Runs with PBE in the unnamed plane-wave code determine at which pressure the mean nearest-neighbour distance of Ti3VSi2Ge2 (Pmmm) comes to 2.5688 Å, within 0.0020 Å. Calculations are available only at 0, 4, 8 and 12 GPa.

Starting at 0 GPa, the result is 2.5851 Å. The result so far is too high. The search continues on the side indicated by the fact that pressure usually brings the atoms closer together, with 4 GPa giving 2.5702 Å. This satisfies the target within tolerance, and the search ends.